Which of 10 nitrogen-doped crystals that contain silicon has a substitution energy of 2.535 eV, within 0.300 eV? The substitution energy was calculated for one candidate at a time with MACE-MPA-0 in MACE 0.3.16.

Values of the change in volume per atom from earlier calculations are available for all candidates and are shown in the table.

```
candidate    crystal structure                     defect  change in volume (%)
Si3GeSn2C4                 R3m  N-doped, cell of 30 atoms                 −0.44
TiSiGeSnO8                Imm2  N-doped, cell of 36 atoms                  0.41
HfSiO                   P4/nmm  N-doped, cell of 24 atoms                  0.12
TiSiO4                    Cmmm  N-doped, cell of 24 atoms                  1.04
TiSiC2                  P6_3mc  N-doped, cell of 32 atoms                 −0.98
Pt2Si3Sn2C3               P3m1  N-doped, cell of 40 atoms                 −0.31
LuScSi2O7                   C2  N-doped, cell of 33 atoms                  0.57
TiFe4Si3                P4/mmm  N-doped, cell of 32 atoms                  0.97
Y2SiGeO7                    Cm  N-doped, cell of 33 atoms                  0.67
Si3GeC2                  I-4m2  N-doped, cell of 30 atoms                 −0.25
```

In earlier results for nitrogen-doped crystals that contain silicon, crystals with a larger change in volume per atom have mostly shown a higher substitution energy. This observation is used to choose among the candidates.

A first calculation on N-doped TiSiO4 yields 4.451 eV. As the result exceeds the target, the search moves to a smaller change in volume per atom. The next candidate, N-doped Y2SiGeO7 (0.67 %), yields 4.762 eV. Against the rule of thumb, N-doped Y2SiGeO7 takes the result further from the target. This indicates that the change in volume per atom does not account for everything, and the search is continued. The next candidate is N-doped HfSiO, selected for its smaller change in volume per atom of 0.12 %, since the previous value was too high. Its result is 2.556 eV. The result falls within the tolerance, so this crystal is the one that was looked for, and the search ends after three runs.